There are 9 point defects in crystals that contain sodium to choose from. We look for one with a defect formation energy of 3.378 eV, within 0.060 eV, calculating one candidate at a time with PET-OMAD-S in UPET 0.3.1.

The table below lists the outward shift of the neighbours of each candidate, as known from earlier calculations.

<table>
<tr><th>candidate</th><th>crystal structure</th><th>defect</th><th>mean outward shift of neighbours (Å)</th></tr>
<tr><td>Na2Re2AsP</td><td>P4mm</td><td>As vacancy, +3% biaxial strain in the (001) plane, cell of 23 atoms</td><td>−0.26</td></tr>
<tr><td>KBaNa4</td><td>P-6m2</td><td>Ba vacancy, cell of 35 atoms</td><td>0.00</td></tr>
<tr><td>Na4MgAu</td><td>I422</td><td>Au vacancy, cell of 23 atoms</td><td>0.02</td></tr>
<tr><td>NaAlSi</td><td>P4/nmm</td><td>Si vacancy, +0.75% biaxial strain in the (001) plane, cell of 23 atoms</td><td>−0.07</td></tr>
<tr><td>NaZnSb</td><td>P4/nmm</td><td>Zn-on-Na antisite, −1.5% biaxial strain in the (001) plane, cell of 24 atoms</td><td>−0.05</td></tr>
<tr><td>Na4PtRuSb4</td><td>C2/m</td><td>Sb vacancy, cell of 29 atoms</td><td>0.15</td></tr>
<tr><td>Na2H</td><td>CdI2 type</td><td>Na vacancy, cell of 26 atoms</td><td>0.20</td></tr>
<tr><td>Na2Al2SiGe</td><td>P4mm</td><td>Na-on-Ge antisite, cell of 24 atoms</td><td>−0.02</td></tr>
<tr><td>Na2Au2GePb</td><td>Cm</td><td>Na vacancy (site 2 of 2), cell of 23 atoms</td><td>−0.02</td></tr>
</table>

Among point defects in crystals that contain sodium, a larger outward shift of the neighbours has in earlier results mostly gone together with a lower defect formation energy. The search draws on this tendency.

We begin with the Au vacancy in Na4MgAu, which gives 1.290 eV. The next candidate, the As vacancy in Na2Re2AsP, has a smaller outward shift of the neighbours of −0.26 Å, since the last result was too low. It gives 3.336 eV. This lies within the tolerance. This crystal is the one that was sought.